At which shear strain ε_xy does the energy above the undeformed crystal of SrTiO3 (cubic perovskite) reach 3.0 meV/atom, within 0.2 meV/atom? PBEsol calculations in the unnamed plane-wave code are used to find out. Runs are available only at +0.33, +0.67, +1, +1.33 and +1.67 %.

We begin at +0.67 % and obtain 0.7 meV/atom. The last result is too low. Given that the energy rises as the crystal is deformed further, the search continues with +1 %. The result there is 1.7 meV/atom. The step helped but did not suffice. At +1.67 %, further along, the result is 4.7 meV/atom. The target falls between +1 % and +1.67 %. A run at +1.33 % gives 3.0 meV/atom. This meets the target: at +1.33 %, the value is 3.0 meV/atom, after four runs.